### A worked example: pressure and the density of KAlMo2O8 (P-3m1)

The task is to find the pressure at which KAlMo2O8 (P-3m1) has a density of 3.656 g/cm³. A result within 0.020 g/cm³ counts. We use PBEsol in VASP 6.6.1. The answer must come from the settings we can actually run. Those are 0, 1.5, 3, 4.5 and 6 GPa, and only those.

Our starting point is 0 GPa. There the value is 3.400 g/cm³. Physics tells us that pressure raises the density. The value is too low, so we step to 3 GPa. The result is 3.652 g/cm³. This is within the tolerance, and the search ends. In total we made two runs.